**Bi2SeO2 (I4/mmm): tuning the lattice parameter c through the pressure**

For Bi2SeO2 (I4/mmm), the lattice parameter c depends on the pressure. The aim is a lattice parameter c of 12.3567 Å, within 0.0200 Å. We calculate it with PBE in CP2K. Calculations are available only at the following settings: 0, 1.5, 3 and 4.5 GPa.

We begin at 0 GPa. The result is 12.4802 Å. The current value is too high. We recall that pressure usually shortens the lattice parameters. This points to 3 GPa as the next setting, and the calculation gives 12.2605 Å. A straight line through the last two runs reaches the target at about 1.7 GPa. The nearest available setting is 1.5 GPa. It gives 12.3637 Å. That value falls within the tolerance, and the search stops here.

The runs described so far are gathered in the table below, in their original order.

```
pressure (GPa)    c (Å)
0               12.4802
3               12.2605
1.5             12.3637
```